## Dependence of the lattice parameter b of ZnSnP2 (I-42d) on share of Sn replaced by Si

For ZnSnP2 (I-42d), the share of Sn replaced by Si is sought at which the lattice parameter b comes to 7.874 Å, with a tolerance of 0.020 Å. The runs are PBEsol calculations performed in VASP. Only the settings 0, 25, 50, 75 and 100 % are accessible to the calculations.

The initial run is made at 100 % and yields 7.579 Å. The search began at an extreme of the available settings. The value obtained there was too low, which leaves only settings on one side. Of these, 75 % is taken next and gives 7.674 Å.

A linear estimate from the last two runs gives about 22 %. Since 25 % is the nearest available setting, it is used next, yielding 7.864 Å. The target, 7.874 Å, is thus reached within the tolerance after three runs.